Which of 9 gold-doped crystals has a substitution energy of -1.4 eV, within 0.1 eV? Candidates were calculated one after another with PET-OMat-S in UPET 0.3.1.

Below, the candidates are listed together with their change in volume per atom, taken from earlier calculations.

\begin{tabular}{lrrr}
\hline
candidate & crystal structure & defect & change in volume (\%) \\
\hline
Ta2Si & I4/mcm & Au-doped, cell of 24 atoms & 1.94 \\
Zr2Cu & I4/mmm & Au-doped, cell of 27 atoms & 1.26 \\
LaMg2Al3 & P6/mmm & Au-doped, cell of 36 atoms & -0.96 \\
Th8Cd3Cu & P422 & Au-doped, cell of 24 atoms & -0.82 \\
Pd & fcc & Au-doped, cell of 27 atoms & 0.62 \\
InPd3 & I4/mmm & Au-doped, cell of 32 atoms & 0.53 \\
Zn2In2CdO6 & R3m & Au-doped, cell of 44 atoms & 1.05 \\
Co2NiRuSi8 & P4/mmm & Au-doped, cell of 24 atoms & 3.27 \\
NiPd2PtSi2 & P-4m2 & Au-doped, cell of 24 atoms & 0.93 \\
\hline
\end{tabular}

Guided by earlier results for gold-doped crystals, candidates were chosen on the basis that a larger change in volume per atom mostly goes with a higher substitution energy among them.

For Au-doped Zn2In2CdO6, the first candidate, the calculated substitution energy is 4.1 eV.

Next, Au-doped LaMg2Al3 was chosen for its smaller change in volume per atom of -0.96 %, since the previous value was too high. It yields -1.4 eV.

No other candidates were needed, because this crystal meets the target of -1.4 eV within the tolerance.